Suppose we want the band gap of ThCN (C2/m) to be 2.0 eV, within 0.1 eV. At which biaxial strain in the (100) plane does this happen? We find out through calculations with r2SCAN, run in the unnamed code. Only -2, -1, 0, +1 and +2 % are available as settings for the runs, and any answer must be chosen from among them.

To get started, we calculate at 0 % and obtain 1.7 eV. The value falls short of the target, but we need a second point to see the trend. At -1 % we obtain 1.5 eV. The last step went the wrong way, so the next run is at +2 %, on the other side. It gives 2.3 eV. Using a straight line through the last two points, we estimate that the target lies at about +0.9 %. The run at +1 %, the nearest available setting, yields 2.0 eV. That result is close enough to the target, 2.0 eV, and the search ends after four runs.